Among 10 crystals that contain scandium, one is sought whose effective electron mass equals 2.844 mₑ within 0.100 mₑ. The candidates are calculated one after the other with mBJ in VASP 6.6.1. The structures entering these calculations were taken from an earlier relaxation with PBEsol. Earlier calculations provide the band gap for every candidate, as shown below.

```
candidate          band gap (eV)
ScIn3O6 (R3)                4.04
ScAl2GaO6 (I-42m)           3.78
ScAgS2 (R3m)                1.93
ScTaSi2O8 (I-4m2)           5.11
YScAl2O6 (R3)               5.92
Sc2SiGeO7 (Cm)              5.88
ScAlCu2O4 (P-3m1)           2.10
ScGaCu2O4 (C2/m)            1.75
YScGaN3 (P3m1)              1.73
Y6ScInN8 (C2/m)             1.43
```

The choice is guided by earlier results for crystals that contain scandium: where the band gap is larger, the effective electron mass is mostly larger as well.

The search begins with ScIn3O6. Its effective electron mass is calculated to be 0.375 mₑ. To raise the result, the search moves to a larger band gap: Sc2SiGeO7, with 5.88 eV, gives 3.008 mₑ. The result lies above the target. The next choice is therefore ScTaSi2O8, whose band gap of 5.11 eV is smaller. Its result is 2.829 mₑ. This crystal therefore satisfies the condition, and the search ends after three runs.